The lattice parameter a of Al (fcc) is to be brought to 3.800 Å, within 0.030 Å, by choosing the share of Al replaced by Ni. Each run is an EAM calculation in LAMMPS 22 Jul 2025. Calculations can only be run at the following settings: 0, 25, 75 and 100 %.

At 75 % the result is 3.533 Å.

Too low, but the direction cannot be judged from one point. A second run at 25 % gives 3.801 Å. This is within the tolerance of the target, so the search ends here.